**Tuning the lattice parameter b of Ta3NbSi4 (Pmmm) through the pressure**

The aim of this part of the work was to locate the pressure for which the lattice parameter b of Ta3NbSi4 (Pmmm) equals 3.6721 Å within a tolerance of 0.0030 Å. The calculations were carried out with PET-OMAD-S in UPET. Since runs are possible only at 0, 5, 10 and 20 GPa, the answer is restricted to these values.

The search started from 10 GPa, which gives a value of 3.6665 Å.

It is known that pressure usually shortens the lattice parameters. As the current result was too low, this pointed to 5 GPa as the next setting, and the run there gave 3.6799 Å. The search closed without success. Of the two adjacent settings 5 GPa and 10 GPa, whose results enclose the target of 3.6721 Å, 10 GPa comes nearer with 3.6665 Å, but still lies outside the tolerance, as does the other. Interpolating linearly between them gives about 7.9 GPa for the target.